We now ask which of 11 films with (100) faces has a minimum direct gap of 5.6 eV, within 0.1 eV, calculating the minimum direct gap for one candidate at a time with r2SCAN in the unnamed plane-wave code. Before starting, we list the mean nearest-neighbour distance of each candidate, which is known from earlier calculations.

```
candidate             crystal structure                     film  mean nearest-neighbour distance (Å)
Ba6Sn3Pb3Se4O14(100)                  –   9 Å, Se at the surface                               2.2543
ZnO(100)                              –  11 Å, Zn at the surface                               1.8993
SiGeO4(100)                        C2/m                   13.1 Å                               1.7843
AlGaO3(100)                        C2/m                   11.9 Å                               1.8021
Mg2ZnCdSe4(100)                   I-42m                    8.9 Å                               2.4417
SiO2(100)                        rutile                    8.5 Å                               1.7260
SrHfO3(100)                        Pnma                    5.8 Å                               2.0753
HfGeO4(100)                        Cmmm                    9.9 Å                               1.8977
ZrSO(100)                        P4/nmm                   10.7 Å                               2.3084
ZnAlNO(100)                      Pca2_1                    8.2 Å                               1.8133
SrCaTi2O6(100)                    I-42m                    5.5 Å                               1.9482
```

Our choice is guided by earlier results for films with (100) faces, in which a larger mean nearest-neighbour distance mostly went along with a smaller minimum direct gap. The search opens with HfGeO4(100), whose calculated minimum direct gap is 1.2 eV. To raise the result, a candidate with a smaller mean nearest-neighbour distance is selected: SiO2(100) (1.7260 Å), giving 5.6 eV. That falls within the tolerance, so the search ends here with this crystal after two runs.